### Finding the pressure that gives Mg5PbSe3S3 (Cm) the wanted density

What we want is the pressure at which Mg5PbSe3S3 (Cm) has a density of 4.310 g/cm³, give or take 0.040 g/cm³. To find it, we run LDA calculations in SIESTA 5.4.2. Our options for the calculation are 0, 2, 4 and 8 GPa. Any answer has to be one of these.

Our first run is at 0 GPa, and it returns 3.603 g/cm³.

With the value too low, and given that pressure raises the density, the next setting to try is 2 GPa. It gives 3.741 g/cm³.

Put a straight line through the last two results and it crosses the target around 10.2 GPa. The closest setting on offer is 8 GPa, which gives 4.334 g/cm³.

Close enough to 4.310 g/cm³, and the search ends after three runs.

All the runs just described are collected below, in the order they were carried out.

| pressure (GPa) | density (g/cm³) |
|---|---|
| 0 | 3.603 |
| 2 | 3.741 |
| 8 | 4.334 |